So for Zn2CdO3 (Imm2), we're looking for the biaxial strain in the (001) plane where the mean nearest-neighbour distance comes out at 1.9988 Å, within 0.0004 Å. The runs are r2SCAN, done in the unnamed code. Runs are possible at -1.5, -0.75, 0, +0.75 and +1.5 %. That's the full list.

At 0 %, the result is 2.0032 Å. That's our starting point.

The last value was too high. We know stretching a crystal usually moves its atoms apart. That tells us the side to search. -1.5 % is next, and it gives 1.9989 Å.

That is within the tolerance. We stop here.